Finding the biaxial strain in the (001) plane that sets the volume per atom of Fe3NiSi (P2_13)

Here the biaxial strain in the (001) plane is varied until the volume per atom of Fe3NiSi (P2_13) lies within 0.02 Å³ of 11.01 Å³. Every run uses PBEsol and the program VASP. It should be borne in mind that the computations are limited to 0, +1.2, +2.4 and +3.6 %.

We begin at 0 % and obtain 10.88 Å³. Our value is too low at this stage. Since stretching a crystal usually gives it more volume, the next setting to try is +1.2 %, and it gives 11.02 Å³. This is within the tolerance, so the search stops here.